### Which of the crystals that contain selenium reaches a wanted effective electron mass

Using PBE in FLEUR, I calculate the effective electron mass of 11 crystals that contain selenium one at a time until one gives 0.419 mₑ within 0.010 mₑ. From earlier calculations, I already have the band gap for every candidate:

```
candidate,structure,band gap (eV)
Pb2SeS,P3m1,1.29
PbSe,rock salt,0.43
MgZnSeS,Pmm2,1.98
Mg2TeSe,P-6m2,1.17
Zn2SeS,P3m1,1.39
ZnPbSeS,P3m1,0.96
Zn2Cd2SeS3,P3m1,1.08
Ba4Se3S,Pm-3m,2.07
Sr4SeS3,Pm-3m,2.45
ZnPbTeSe,P3m1,0.67
Cd4Te2SeS,Pm,0.32
```

Earlier results for crystals that contain selenium show that those with a larger band gap mostly have a larger effective electron mass. I used this to choose among the candidates.

1. I start with ZnPbTeSe, whose effective electron mass comes out at 0.322 mₑ.
2. Too low, so next comes Zn2Cd2SeS3 with a larger band gap of 1.08 eV, giving 0.122 mₑ.
3. The result for Zn2Cd2SeS3 moved away from the target, against the rule of thumb, so the band gap is not all that counts. I continue the search. Since the value is below the target, I choose Sr4SeS3, whose band gap is larger at 2.45 eV. Its result is 0.416 mₑ.

This is the crystal I was looking for.